Finding the pressure that gives Si2GeC (P3m1) the wanted lattice parameter a

To find the pressure for which the lattice parameter a of Si2GeC (P3m1) equals 3.36 Å within 0.01 Å, we run a series of PET-MAD-S 1.6 calculations in UPET 0.3.1. Runs are only possible at the following settings: 0, 2, 4 and 6 GPa.

The first run, at 2 GPa, gives 3.40 Å. So far the value is too high. Since pressure usually shortens the lattice parameters, the next run moves to the side that this points to, with 4 GPa, and gives 3.38 Å. From a linear estimate based on the last two runs, the target lies at about 6.0 GPa. Running at 6 GPa, the nearest available setting, yields 3.35 Å. This meets the tolerance, and the search ends here, having taken three runs in total.